# Worked example: which of the crystals that contain manganese has the wanted effective hole mass

Exercise: search 11 crystals that contain manganese for an effective hole mass of 1.74 mₑ. The tolerance is 0.06 mₑ. We calculate one candidate at a time with PBE in GPAW 26.7.0. For each candidate, the minimum direct gap is known from earlier work. We list them here.

```
candidate           minimum direct gap (eV)
MnF2 (rutile)                          2.16
KMnI3 (P6_3/mmc)                       1.76
MgMn2Se3 (Cmcm)                        0.55
NaMn2InS4 (I-42m)                      1.81
Nb2MnCoSb2 (R3m)                       0.30
Mn2BiBr (P-6m2)                        0.35
NaMn2InSe4 (I-42m)                     1.50
NaMn2InTe4 (I-42m)                     1.44
Mn2InCuTe4 (I-42m)                     0.90
LiMn2InTe4 (I-42m)                     1.50
NaMnBi (P4/nmm)                        0.51
```

Among crystals that contain manganese, a larger minimum direct gap mostly goes with a larger effective hole mass. This is known from earlier results. It helps us choose the next candidate. A first calculation for Mn2BiBr yields an effective hole mass of 0.43 mₑ. The last result lies below the target. We pick KMnI3, since its minimum direct gap of 1.76 eV is larger. Its result is 1.40 mₑ. We are below the target. We therefore move to a larger minimum direct gap. The candidate MnF2 has 2.16 eV and gives 2.02 mₑ. A straight line through the last two results puts the target at a minimum direct gap of about 1.98 eV. Of the remaining crystals, NaMn2InS4 comes nearest, with 1.81 eV. It gives 1.76 mₑ. The value matches the target within the tolerance. This crystal is the one sought, found after four runs.